## Which of the crystals that contain silicon has the wanted formation energy

Calculations with PBE in CP2K are used to find which of 15 crystals that contain silicon reaches a formation energy of -2.9881 eV/atom, within 0.1000 eV/atom. We go through the candidates one by one. Before we begin, it helps to see what is known. Earlier calculations give the following mean nearest-neighbour distances for the candidates.

| candidate | mean nearest-neighbour distance (Å) |
|---|---|
| V2Mo2Si5Ge3 (Amm2) | 2.5998 |
| CdSiGeSnO7 (P1) | 1.7781 |
| HfSi2O6 (C222) | 1.6612 |
| Zr3SiO8 (Cmmm) | 1.9437 |
| VW2Si3Ge3 (Cm) | 2.6164 |
| Zr2Si3Ge (C2/m) | 2.5920 |
| Ti4PtSi3 (Pm) | 2.5128 |
| SiGeSO3 (P1) | 1.7476 |
| Si2GePbO8 (P3) | 1.6767 |
| Ni2PdIrSi4 (Pm) | 2.3511 |
| TiNb2Si6 (C222) | 2.5776 |
| Y2Ru2SiGe (Pmn2_1) | 2.6432 |
| SiSn (P3m1) | 2.5496 |
| Si2Ge3Sn (Imm2) | 2.4618 |
| TiTa2WSi4 (Pmm2) | 2.6252 |

We can make use of earlier results for crystals that contain silicon. In those, the mean nearest-neighbour distance and the formation energy mostly rise together, so a larger mean nearest-neighbour distance points to a higher formation energy.

1. First in line is V2Mo2Si5Ge3. The calculated formation energy is -0.2726 eV/atom.
2. Too high. To bring the value down, we move to a smaller mean nearest-neighbour distance. The next candidate is HfSi2O6 with 1.6612 Å, and it gives -2.9504 eV/atom.

The result lies within the tolerance, so we have found the crystal we wanted after two runs.